## Finding the biaxial strain in the (010) plane that gives Al4Ga3As5P2 (Cm) a chosen volume per atom

For Al4Ga3As5P2 (Cm), I searched for the biaxial strain in the (010) plane that gives a volume per atom of 21.48 Å³ within 0.04 Å³, using calculations with GFN1-xTB in tblite 0.8.0. Runs were possible only at -3, -2, -1 and 0 %, so I had to choose from these values.

The first calculation was at 0 %, and the result was 22.30 Å³. The value so far was too high. Since stretching a crystal usually gives it more volume, I moved to −2 %, which gave 21.75 Å³. From a linear estimate based on the last two runs, the target should be at about −3.0 %. I ran the closest available setting, −3 %, and got 21.50 Å³. Because this result is within the tolerance of the target, I did not need any further runs.